We search among 11 crystals of three elements for one with a transverse speed of sound of 1.7 km/s. A difference of 0.1 km/s is allowed. Each candidate is calculated in turn with PET-OMAD-S in UPET. Below is the volume per atom of each candidate, as found in earlier calculations.

| candidate | volume per atom (Å³) |
|---|---|
| LiIO3 (P6_3) | 12.625 |
| ZnBe3Te4 (P-43m) | 23.561 |
| TaW3N4 (Amm2) | 10.248 |
| Cd4Se3S (P-4m2) | 27.251 |
| ZrTaN2 (Pmma) | 11.009 |
| TiIrSb (half-Heusler) | 19.091 |
| NaLiTe (P4/nmm) | 24.436 |
| LaCuO2 (R-3m) | 18.006 |
| ZnBe3Se4 (P-43m) | 18.203 |
| RbScSe2 (R-3m) | 26.640 |
| TiNbMo2 (Cmmm) | 15.844 |

Earlier results hold a useful hint for crystals of three elements. Those with a larger volume per atom tend to have a lower transverse speed of sound. So the volume per atom guides the search.

1. Our first choice is NaLiTe. The calculated transverse speed of sound is 2.0 km/s.
2. Too high. We need a larger volume per atom, so we take Cd4Se3S (27.251 Å³). It gives 1.7 km/s.

This is the crystal we want. It took two runs to find it.